**A step-by-step search among crystals that contain zinc for a target band gap**

Our task is to find a crystal. It should have a band gap of 1.80 eV, within 0.10 eV. The candidates are 11 crystals that contain zinc, and we calculate them one by one with optB88-vdW in CP2K. The crystal structures were relaxed before these calculations. This was done with another method, PBE. Here are the candidates with their mean atomic mass. These values are known in advance.

```
candidate   structure  mean atomic mass (u)
TiZnO3            R3c                    32
ZnIr        NiAs type                   129
LuZnAlC2        P-4m2                    58
Mg3ZnSi4N8         P1                    23
ZnAg2SiSe4        I-4                    78
Ba2ZnMoO6       Fm-3m                    53
Zn4Cd4SeS7       P3m1                    63
ZnGeN2         Pna2_1                    42
Zn5Pt3           Pmm2                   114
ZnSiN2         Pna2_1                    30
MgZn3Si4N8         P1                    28
```

For crystals that contain zinc, a higher mean atomic mass mostly goes with a smaller band gap. Earlier results show this. It helps us pick the next candidate.

Our first choice is Zn4Cd4SeS7. For it we obtain 1.03 eV.

The result is below what we want. We turn to ZnGeN2, which has a lower mean atomic mass of 42 u. Its calculation gives 1.76 eV.

This is the crystal we were looking for. The search stops here.